For Fe2CoNi3B6 (Amm2), the question was at which biaxial strain in the (010) plane its density would equal 7.044 g/cm³, to within 0.006 g/cm³. Runs with SevenNet-l3i5 in SevenNet were made to answer it. Only the settings -2.25, -1.5, -0.75 and 0 % were available for the runs.

At −2.25 %, the first run gave 7.163 g/cm³. Because stretching a crystal usually lowers its density, and the value obtained so far was too high, the appropriate next setting was −0.75 %. It gave 7.078 g/cm³. Drawing a straight line through the last two results placed the target near −0.15 %. The closest setting available was 0 %, and it gave 7.040 g/cm³. The result lay within the tolerance of the target, so the search for 7.044 g/cm³ was complete after three runs.